We seek the strain along [110] under uniaxial stress at which Cr2FeO4 (spinel) has a transverse strain of 0.68 %, to within 0.07 %, and we use PBEsol in the unnamed code to find it. We can run the calculation only at -2, -1, +1 and +2 %.

We start the search at +1 %, which gives -0.33 %. So far the value is too low. Given that a crystal that is stretched in one direction usually shrinks across it, the search turns to -2 %, where the calculation yields 0.66 %. The value falls within the tolerance, which concludes the search.